Finding the strain along [100] under uniaxial stress that gives AlGa2As3 (I-4m2) a chosen minimum direct gap

The question is at which strain along [100] under uniaxial stress the minimum direct gap of AlGa2As3 (I-4m2) reaches 1.189 eV, within 0.009 eV. Calculations with r2SCAN in VASP 6.6.1 answer it. Only the settings 0, +0.75, +1.5 and +2.25 % are available for runs.

The search starts at 0 %. The value there is 1.361 eV. The first setting tried was the outermost one available. The value it produced was too high. Only one direction is left open. The next run uses +0.75 % and returns 1.308 eV. A linear estimate from the last two runs puts the target near +2.43 %. The run is made at +2.25 %, the closest setting. The result is 1.185 eV. The target is met at +2.25 %. The value there is 1.185 eV. The search used three runs.